Among 16 crystals that contain phosphorus, find one with a density of 4.768 g/cm³ to within 0.200 g/cm³. Each candidate needs its own CHGNet 0.3.0 calculation in the chgnet package. We start from the mean atomic mass, which is known for all candidates:

```
candidate  structure  mean atomic mass (u)
Ga3AsP2         P3m1                  57.7
GaAlP2         P-4m2                  39.7
CaGa2P2     P6_3/mmc                  48.3
Ga8As5P3          P2                  64.1
AlInP2         P-4m2                  50.9
Cd4P6ICl          C2                  66.5
K4ZnP2          R-3m                  40.5
Al4SbP3           Cm                  40.3
Zr2CoP        P2_1/m                  68.1
GaP         wurtzite                  50.3
GaAlP2        Pmc2_1                  39.7
AlB3P4         P-43m                  22.9
BP          wurtzite                  20.9
GaIn3P4           Cm                  67.3
WP            I4_1md                 107.4
YCoCuP2        I-4m2                  54.7
```

We use a rule from earlier results for crystals that contain phosphorus. A higher mean atomic mass usually comes with a higher density. This guides the choice.

1. We begin with WP. It gives 12.329 g/cm³.
2. The result is above the target. We move to K4ZnP2, with a lower mean atomic mass of 40.5 u. Its result is 1.991 g/cm³.
3. The last two results, joined by a straight line, point to a mean atomic mass of roughly 58.5 u. Next: Ga3AsP2 (57.7 u), result 4.435 g/cm³.
4. A straight line through the last two results puts the target at a mean atomic mass of about 60.0 u. Of the candidates left, Ga8As5P3 comes nearest, at 64.1 u, and it gave 4.728 g/cm³.

This is the crystal we were looking for.